For TaCo3 (Cu3Au type), I searched for the shear strain between [001] and [110] that sets its mean nearest-neighbour distance to 2.558 Å, within 0.001 Å, using PET-OMat-S in UPET 0.3.1. Only the following settings could be computed: 0, +0.75, +1.5 and +2.25 %.

At 0 %, the result is 2.571 Å. At the edge of the available range, the first setting gives a value above the target. The search is thus restricted to one side. Setting +0.75 % is tried next and yields 2.564 Å.

Drawing a straight line through the last two results, I expect the target near +1.39 %. I ran the closest available setting, +1.5 %, and got 2.557 Å. That is close enough to the target of 2.558 Å, so the search ends after three runs.